### Cs2HfCl6 (Fm-3m): density against biaxial strain in the (110) plane

At which biaxial strain in the (110) plane does the density of Cs2HfCl6 (Fm-3m) reach 3.94 g/cm³, within 0.02 g/cm³? Calculations with PBEsol in GPAW 26.7.0 answer this. The settings available for runs are -1.5, 0, +1.5 and +3 %, and no others.

The search begins with a run at 0 %, which gives 3.99 g/cm³. The current value is too high. The next setting follows from physics, because stretching a crystal usually lowers its density. We choose +1.5 %. It yields 3.91 g/cm³. The search ends without a match. Settings 0 % and +1.5 % are neighbours, and 3.94 g/cm³ falls between their results. Neither lies within the tolerance. Closest is +1.5 %, which gives 3.91 g/cm³. Interpolating between the two results gives about +0.9 %.